## Screening crystals that contain phosphorus for a given minimum direct gap

The question here is which of 12 crystals that contain phosphorus has a minimum direct gap of 0.27 eV, within 0.05 eV. The minimum direct gap was calculated with r2SCAN+rVV10 in VASP, for one candidate at a time. The crystal structures used here had been relaxed beforehand with PBEsol. For all candidates, the mean atomic mass is already known. The values are given in the following table.

```json
[
  {"candidate": "Al5GaP6", "structure": "Pm", "mean atomic mass (u)": 33},
  {"candidate": "CaZn2P2", "structure": "P-3m1", "mean atomic mass (u)": 47},
  {"candidate": "AlInAsP", "structure": "P3m1", "mean atomic mass (u)": 62},
  {"candidate": "Al2Ga3Sb3P2", "structure": "Cm", "mean atomic mass (u)": 69},
  {"candidate": "AlIn3P4", "structure": "R3m", "mean atomic mass (u)": 62},
  {"candidate": "Li2FeP2Te6", "structure": "P312", "mean atomic mass (u)": 82},
  {"candidate": "InP", "structure": "wurtzite", "mean atomic mass (u)": 73},
  {"candidate": "GaIn5P6", "structure": "P-4m2", "mean atomic mass (u)": 69},
  {"candidate": "In5As2P3", "structure": "R3m", "mean atomic mass (u)": 82},
  {"candidate": "AuAsP2S7", "structure": "C2", "mean atomic mass (u)": 51},
  {"candidate": "RuP2", "structure": "Pnnm", "mean atomic mass (u)": 54},
  {"candidate": "NaAsPI", "structure": "P4mm", "mean atomic mass (u)": 64}
]
```

Among crystals that contain phosphorus, a higher mean atomic mass mostly goes with a smaller minimum direct gap, according to earlier results. This guides which candidate to try next.

Starting with InP, we obtain a minimum direct gap of 1.15 eV. Since the result is too high, we moved to a higher mean atomic mass and calculated Li2FeP2Te6 (82 u), obtaining 0.26 eV. This crystal satisfies the target of 0.27 eV, which ends the search.